We search for the biaxial strain in the (0001) plane that brings the strain normal to the plane of AlSbO4 (P3_121) to 0.599 %. The tolerance is 0.100 %. All runs use PBE in Quantum ESPRESSO 7.5. Calculations can be done for -3, -1.5, +1.5 and +3 % and for no other setting.

The search begins with a run at +1.5 %, which gives −0.591 %. The current value is too low. The next setting follows from physics, because a crystal that is stretched in a plane usually gets thinner across it. We choose −1.5 %. It yields 0.590 %. This is close enough to the target of 0.599 %. The search is complete.